We searched 14 sheets that contain cadmium for an ionisation energy of 5.2 eV (within 0.1 eV). The ionisation energy of each candidate was computed in turn with PBEsol in GPAW 26.7.0. The following table collects the band gap for each candidate, as obtained in earlier calculations.

```
candidate  band gap (eV)
CdS                 0.74
ZnCdF4              3.98
CdPO3               1.59
ZnCdCl4             4.14
CdMoSO6             3.22
CdAsO3              1.13
MgCdICl3            3.25
MgCdI4              2.30
CdNi2Br6            0.84
CdSbO3              0.26
CdNi2Cl6            1.16
CdSnAs2S6           1.05
CdBr2               3.32
CdBiSbTe4           0.58
```

In earlier results for sheets that contain cadmium, candidates with a larger band gap mostly also had a higher ionisation energy, so we let the band gap steer the search.

The search starts with CdSnAs2S6, which gives 5.7 eV.

Since the value is too high, the next candidate should have a smaller band gap. We chose CdBiSbTe4, with 0.58 eV, and found 5.0 eV.

A linear estimate from the two latest results points to a band gap around 0.71 eV, and CdS (0.74 eV) is the nearest candidate still left. It gives 5.2 eV.

That result lies within the tolerance, which makes this crystal the one sought. The search took three runs in total.